## Minimum optical phonon frequency of crystals of space group R3m: selection of a candidate

Among 9 crystals of space group R3m, one with a minimum optical phonon frequency of 23.9 cm⁻¹ within 3.0 cm⁻¹ is sought. Each candidate is calculated separately using r2SCAN in the unnamed plane-wave code. Earlier calculations provide the volume per atom for all candidates, as listed below.

```
candidate    volume per atom (Å³)
Hg5Te2Se2S                   31.1
V2MnCoBi2                    17.3
Fe3PO7                       11.8
MgCd4Te3Se2                  32.2
Cd5Te2Se2S                   30.6
Zn5Te2Se2S                   24.4
Si3Sn                        23.5
Tl3AsSe3                     30.1
Al2GaIn2Sb5                  31.6
```

Earlier results for crystals of space group R3m show that those with a larger volume per atom mostly have a lower minimum optical phonon frequency. This was used to guide the choice. Starting with Fe3PO7, the calculated minimum optical phonon frequency is 50.3 cm⁻¹. Because the result is too high, V2MnCoBi2 is calculated next, as its volume per atom of 17.3 Å³ is larger. It gives 88.7 cm⁻¹. The rule of thumb fails for V2MnCoBi2, whose result is further from the target. So the volume per atom is not the only relevant quantity. Because the result is too high, MgCd4Te3Se2 is calculated next, as its volume per atom of 32.2 Å³ is larger. It gives 22.2 cm⁻¹. This is the crystal being searched for, and the search ends after three runs.